We want to find which of 11 crystals that contain germanium has a formation energy of -1.835 eV/atom, within 0.070 eV/atom. We calculate the formation energy for one candidate at a time with PBE+U in VASP. Before the search, we collect the known mean atomic mass of every candidate in a table.

```
candidate             mean atomic mass (u)
Rb2Ni2Ge2O7 (P-31m)                   42.0
VCdGeO5 (C2/c)                        39.5
ZnCrGeO4 (Pnma)                       36.3
MnTlGeO4 (Pnma)                       56.6
EuPdGe2 (Immm)                       100.9
Mg2CoGe2O7 (P-42_1m)                  30.4
SrCr2Ge2O8 (P-3)                      35.8
EuV6Ge6 (P6/mmm)                      68.7
TiFe4GeO8 (I-4m2)                     33.7
Eu2Ni3Ge2 (Pmma)                      89.3
Gd2Al3Ge4 (Cmce)                      76.2
```

Among crystals that contain germanium, a higher mean atomic mass mostly goes with a higher formation energy, according to earlier results. This guides which candidate I pick next.

The search opens with ZnCrGeO4, which gives -1.934 eV/atom. With the result below the target, we turn to a higher mean atomic mass. The candidate VCdGeO5 has a mean atomic mass of 39.5 u and gives -2.090 eV/atom. The rule of thumb fails for VCdGeO5, whose result lies further from the target. Clearly the mean atomic mass does not tell the whole story, and the search goes on. Since the last value is too low, the next candidate is Rb2Ni2Ge2O7, with a higher mean atomic mass of 42.0 u. We obtain -1.794 eV/atom. This matches -1.835 eV/atom within the tolerance, so the search ends here after three runs.